The search covers 10 crystals of space group I-4m2, and ends when a candidate with a c-axis lattice thermal conductivity at 300 K of 4 W/(m K), within 1 W/(m K), is found. Each PET-OMat-S calculation is done in UPET. The Debye temperature of each candidate, known from earlier calculations, is listed below.

```
candidate    elastic Debye temperature (K)
ZnCd2Te2Se                          178.67
AlGa2In2Sb5                         216.86
In3SbP2                             236.55
AlGa2In2As5                         281.47
Ga3In5Sb8                           196.19
Ga3SbP2                             329.17
AlGa2In2N5                          523.80
AlGa2In2P5                          364.22
Al2In3P5                            357.77
MgZn2Se2S                           279.65
```

The choice is guided by earlier results for crystals of space group I-4m2: in these, the c-axis lattice thermal conductivity at 300 K is mostly higher where the Debye temperature is higher.

The search starts with Al2In3P5, which gives 14 W/(m K). Since this lies above the target, the next candidate is MgZn2Se2S, with a lower Debye temperature of 279.65 K. It gives 9 W/(m K). Drawing a straight line through the two latest results gives a Debye temperature of about 201.53 K. Ga3In5Sb8, with 196.19 K, is the nearest of those remaining and gives 8 W/(m K). As the result is too high, the search moves to a lower Debye temperature, choosing ZnCd2Te2Se (178.67 K). This gives 5 W/(m K). This is the crystal that matches 4 W/(m K), so the search finishes here.